# Looking through crystals that contain molybdenum for a crystal with a given Fermi velocity

We search 13 crystals that contain molybdenum for one with a Fermi velocity of 7.2 ×10⁵ m/s to within 0.2 ×10⁵ m/s, running PBEsol calculations in Elk one candidate at a time.

The table below gives the known mean atomic mass of each candidate.

\begin{tabular}{lrr}
\hline
candidate & structure & mean atomic mass (u) \\
\hline
WMo3 & R-3m & 117.9 \\
WMo3 & Cmmm & 117.9 \\
AgMo & Cmme & 101.9 \\
GaAuMo2 & P4/mmm & 114.6 \\
MoC & zinc blende & 54.0 \\
WMo2 & I4/mmm & 125.2 \\
TiNbMo2 & Heusler & 83.2 \\
NiMoSi & half-Heusler & 60.9 \\
NbMo2 & CdI2 type & 94.9 \\
TaNbMo2 & Heusler & 116.4 \\
TiMo3 & P4/mmm & 83.9 \\
Rh3Mo & Cu3Au type & 101.2 \\
Ti2PtMo & Heusler & 96.7 \\
\hline
\end{tabular}

In earlier results for crystals that contain molybdenum, mean atomic mass and Fermi velocity mostly rise together: a higher mean atomic mass tends to mean a higher Fermi velocity. We start with TiMo3, whose Fermi velocity comes out as 5.9 ×10⁵ m/s. That is too low, so the next candidate should have a higher mean atomic mass: Rh3Mo, with 101.2 u. It gives 3.9 ×10⁵ m/s. This time the rule of thumb fails: Rh3Mo takes us further from the target, which shows that the mean atomic mass alone does not decide the outcome. We continue. With the result below the target, the next choice is WMo2, which has a higher mean atomic mass of 125.2 u. Its result is 7.3 ×10⁵ m/s. The search stops at WMo2, which gives 7.3 ×10⁵ m/s and so meets the target. It took three runs.